### Target Debye temperature within crystals that contain lead

We want a crystal with a Debye temperature of 187.1 K, within 8.0 K, from a list of 10 crystals that contain lead. Method: PBEsol, program: unnamed code, one candidate per run. From earlier calculations we already know the volume per atom for every candidate. Here they are:

```
candidate     structure  volume per atom (Å³)
Cu2PbS2          I4/mmm                17.257
Si7Pb                Pm                21.913
Sr2MnPbO6         P-3m1                14.718
Sn3PbS4           Pm-3m                24.159
ZnPbSeS          P4/mmm                22.677
Sr3Cu2PbO6          P-1                14.342
Sn9Pb3O16          C222                17.432
ZnCu2PbSe2S2       Fmm2                21.726
CdPbAs2           I-42d                29.451
ZrGePb2O6          Amm2                13.484
```

Among crystals that contain lead, a larger volume per atom mostly goes with a lower Debye temperature in earlier results. We use that to guide the choice.

First candidate: Cu2PbS2, with a Debye temperature of 242.1 K. Too high, so we chose ZnCu2PbSe2S2, with a larger volume per atom of 21.726 Å³. It gives 229.9 K. The last result is above the target, so the search moves to a larger volume per atom. ZnPbSeS, with 22.677 Å³, gives 240.4 K. That went the wrong way for ZnPbSeS. Volume per atom clearly isn't the whole story, but the search goes on. Since the value exceeds the target, the next candidate is Sn3PbS4, whose volume per atom is larger at 24.159 Å³. Its result is 267.3 K. The result for Sn3PbS4 goes against the guide, so there is more at play than volume per atom. We keep going. Since the value exceeds the target, the next candidate is CdPbAs2, whose volume per atom is larger at 29.451 Å³. Its result is 182.8 K. This is the crystal we were looking for, found after five runs.